## Tuning the lattice parameter c of Ga2In4Sb3P3 (Cm) by share of Sb replaced by As

The task is to find the share of Sb replaced by As at which Ga2In4Sb3P3 (Cm) has a lattice parameter c of 12.0275 Å, to within 0.0200 Å. The calculations use PBEsol in Quantum ESPRESSO 7.5. Only the settings 0, 33.3, 66.7 and 100 % are available for runs.

The first run, at 100 %, gives 11.7157 Å. The first result, taken at an end of the range, was too low. This leaves only one direction open. Running with 33.3 % gives 12.0198 Å. The value is close enough to the target, so the search ends after two runs.